We look for a mean nearest-neighbour distance of 1.83 Å, within 0.03 Å, among 13 crystals that contain oxygen. Each candidate gets its own r2SCAN calculation in GPAW 26.7.0.

The mean atomic mass is known for every candidate. It is given below:

| candidate | structure | mean atomic mass (u) |
|---|---|---|
| SrGeTeO6 | P312 | 42.6 |
| KAs4BrO6 | P6/mmm | 42.9 |
| ZrSnPb2O6 | Amm2 | 72.0 |
| B2O3 | P3_121 | 13.9 |
| SnO2 | I4_1/amd | 50.2 |
| Ru3WO8 | P2/m | 51.3 |
| MnCO3 | R-3c | 23.0 |
| BaO2 | I4/mmm | 56.4 |
| LaLuAl2O6 | P4/mmm | 46.4 |
| Ti2SiGeO8 | Imm2 | 27.0 |
| ZnGeO2 | Cmmm | 42.5 |
| Ba2HfTiO6 | P4mm | 59.7 |
| La2TiCoO6 | Fm-3m | 48.1 |

Earlier work on crystals that contain oxygen links mean atomic mass to mean nearest-neighbour distance. A higher mean atomic mass mostly comes with a larger mean nearest-neighbour distance. The choice of candidates follows this.

We start with B2O3, which gives 1.37 Å.

Too low. Next comes SrGeTeO6, whose mean atomic mass is higher at 42.6 u. Its result is 1.98 Å.

Too high. Next comes Ti2SiGeO8, whose mean atomic mass is lower at 27.0 u. Its result is 1.84 Å.

Its result meets the target of 1.83 Å. This crystal is the answer.